The task is to find the pressure at which CaZn2O3 (P3m1) has a density of 5.010 g/cm³, to within 0.020 g/cm³. The density is calculated with LDA in CP2K. Calculations can only be carried out at the following settings: 0, 3, 6 and 12 GPa.

A first run is made at 0 GPa, and it gives 4.620 g/cm³.
It is known that pressure raises the density. Since the value so far is too low, this points the search toward 3 GPa, and that setting gives 4.729 g/cm³.
A straight line through the last two runs reaches the target at about 10.7 GPa. The nearest available setting is 12 GPa, which gives 5.017 g/cm³.
That result is close enough to 5.010 g/cm³, and the search stops after three runs.